Here we search for the strain along [001] under uniaxial stress that gives BaSnO3 (cubic perovskite) a volume per atom of 14.019 Å³, within 0.010 Å³, using PET-MAD-S 1.6 in UPET. The choice is limited to -1, 0, +1 and +2 %, the only settings at which runs can be made.

A first run at +2 % gives 14.254 Å³. Because stretching a crystal usually gives it more volume, a value that is too high points to +1 %. That run gives 14.176 Å³. A straight line through the last two runs reaches the target at about −1.0 %. The nearest available setting is −1 %, which gives 14.018 Å³. This meets the target within the tolerance, and the search ends.